Which of 14 crystals that contain tellurium comes to a minimum direct gap of 2.99 eV, within 0.07 eV, is found by calculating the candidates one after another with PBE0@PBE in GPAW. The crystal structures used here had been relaxed beforehand with a different method, PBE.

The mean atomic mass of every candidate is already known and is listed in the table below.

```json
[
  {"candidate": "Zn3Te2Se (P6_3mc)", "mean atomic mass (u)": 88},
  {"candidate": "Zn2Pb4Te5Se (Pm)", "mean atomic mass (u)": 140},
  {"candidate": "W3TeO12 (Pmmm)", "mean atomic mass (u)": 54},
  {"candidate": "CaMgTeSe (R3m)", "mean atomic mass (u)": 68},
  {"candidate": "Na2Te (Pnma)", "mean atomic mass (u)": 58},
  {"candidate": "MgZnCd2Te4 (Cm)", "mean atomic mass (u)": 103},
  {"candidate": "MgCdTe2 (P3m1)", "mean atomic mass (u)": 98},
  {"candidate": "YTeF (P4/nmm)", "mean atomic mass (u)": 79},
  {"candidate": "MgCd3Te2Se2 (P3m1)", "mean atomic mass (u)": 97},
  {"candidate": "Rb2TeI6 (Fm-3m)", "mean atomic mass (u)": 118},
  {"candidate": "CsNaTe (P4/nmm)", "mean atomic mass (u)": 94},
  {"candidate": "MgTe (P6_3mc)", "mean atomic mass (u)": 76},
  {"candidate": "MgTe (zinc blende)", "mean atomic mass (u)": 76},
  {"candidate": "Zn3CdTeSe3 (Pmm2)", "mean atomic mass (u)": 84}
]
```

Earlier results for crystals that contain tellurium show that those with a higher mean atomic mass mostly have a smaller minimum direct gap. This trend guides the choice among the candidates.

First in line is MgCdTe2, with a result of 2.63 eV. The last result lies below the target, which calls for a lower mean atomic mass. The candidate Zn3Te2Se, at 88 u, yields 2.05 eV. The result for Zn3Te2Se moved away from the target, against the rule of thumb, so the mean atomic mass is not all that counts. The search goes on. Since the value falls short, the search moves to Na2Te, whose mean atomic mass of 58 u is lower. It gives 2.98 eV. This is close enough to the target of 2.99 eV, so this crystal is the one the search was looking for, found after three runs.